The aim is to find the strain along [001] under uniaxial stress at which SnPb2S3 (I4/mmm) has a volume per atom of 25.345 Å³, within 0.030 Å³. The volume per atom is calculated with PET-OMAD-S in UPET 0.3.1. The available settings are restricted to -1.5, -0.75, 0, +0.75 and +1.5 %.

The first run, at 0 %, gives 25.029 Å³. +0.75 % is chosen next because the value so far is too low and stretching a crystal usually gives it more volume. It gives 25.188 Å³. Fitting a straight line to the last two results puts the target near +1.49 %. The run is made at +1.5 %, the nearest available setting, and gives 25.346 Å³. The value is within the tolerance. The search ends.